This search runs through 12 crystals that contain phosphorus one by one. It stops at a mean nearest-neighbour distance of 2.416 Å, within 0.020 Å. All calculations use PET-OMAD-S in UPET 0.3.1.

The mean atomic mass of all candidates is already at hand:

```
candidate           mean atomic mass (u)
Ga3InB2P6 (P3m1)                    44.3
In4Sb2AsP (Cm)                     101.1
AlSb3P4 (P-4m2)                     64.5
In3SbAsP (Pm)                       95.4
Na2InAuP2 (P-4m2)                   70.0
Cd2Sn2AsP3 (Fmm2)                   78.8
SnP (I4mm)                          74.8
VPO5 (C2/m)                         23.1
AlGaIn4P6 (Cm)                      61.8
In4B2AsP5 (Cm)                      59.2
Al2In3As3P2 (Cm)                    68.5
Al2Ga3InAs4P2 (P1)                  61.6
```

Among crystals that contain phosphorus, a higher mean atomic mass mostly goes with a larger mean nearest-neighbour distance. Earlier results show this. The choice of candidate follows it.

1. First up: In4Sb2AsP, with a calculated mean nearest-neighbour distance of 2.645 Å.
2. The result exceeds the target. So the search moves to a lower mean atomic mass, picking Cd2Sn2AsP3 (78.8 u). The result is 2.540 Å.
3. A straight line through the last two results points to a mean atomic mass of roughly 52.5 u. Among those left, In4B2AsP5 is nearest with 59.2 u. Its result is 2.180 Å.
4. Fitting a straight line to the last two points gives a mean atomic mass of about 72.0 u. Na2InAuP2, at 70.0 u, is the nearest match left. It yields 2.771 Å.
5. By a linear estimate, the target lies near a mean atomic mass of 63.5 u. The next candidate is AlSb3P4 (64.5 u), the closest left. It gives 2.540 Å.
6. The linear estimate calls for a mean atomic mass near 61.5 u. The closest remaining candidate is Al2Ga3InAs4P2, with 61.6 u. The result is 2.408 Å.

This is the crystal sought. The search ends.